PET-OMat-S calculations in UPET 0.3.1 are run one candidate at a time to find which of 13 crystals that contain calcium has a volume per atom of 12.6 Å³, within 0.7 Å³. The table lists the mean atomic mass of each candidate, which is already known.

| candidate | mean atomic mass (u) |
|---|---|
| CaCl2 (fluorite) | 37.0 |
| Ca3GeP (Pm-3m) | 44.8 |
| CaZrCo10 (P6/mmm) | 60.1 |
| Ca2LiPt (R3m) | 70.5 |
| CaMg2AsP (P3m1) | 38.9 |
| CaAl2Ge2 (P-3m1) | 47.9 |
| CaYAl8 (Cmmm) | 34.5 |
| CaZnGeSe3 (P-6) | 69.2 |
| CaZnCd2O4 (Pm) | 49.3 |
| CaSeO4 (I4_1/a) | 30.5 |
| BaCaAsI (Pmm2) | 94.8 |
| Ca2TiMoO6 (P4/mmm) | 32.0 |
| Ca2TaSbO6 (I4/m) | 47.9 |

The choice is guided by earlier results for crystals that contain calcium: those with a higher mean atomic mass mostly have a larger volume per atom. The search begins with CaYAl8, which gives 20.7 Å³. Since the result is too high, CaSeO4 is chosen for its lower mean atomic mass (30.5 u). It gives 13.0 Å³. With the target of 12.6 Å³ met within the tolerance, this crystal is the one that was looked for.